At which pressure does the minimum direct gap of WSnO5 (Pmn2_1) reach 1.47 eV, within 0.01 eV? We answer this with r2SCAN calculations in GPAW 26.7.0. Runs can be performed at 0, 3, 6 and 9 GPa, but not at any intermediate setting.

A first run at 0 GPa gives 1.52 eV. Starting from an extreme setting, the first result came out too high. This leaves the settings on one side only, and the next run, with 6 GPa, yields 1.44 eV. Fitting a straight line to the last two runs gives about 3.8 GPa. Running at 3 GPa, the nearest setting, yields 1.48 eV. That result meets the target of 1.47 eV within the tolerance, and we stop after three runs.

The runs are gathered in the table that follows, in the order they were performed.

```
pressure (GPa)	minimum direct gap (eV)
0	1.52
6	1.44
3	1.48
```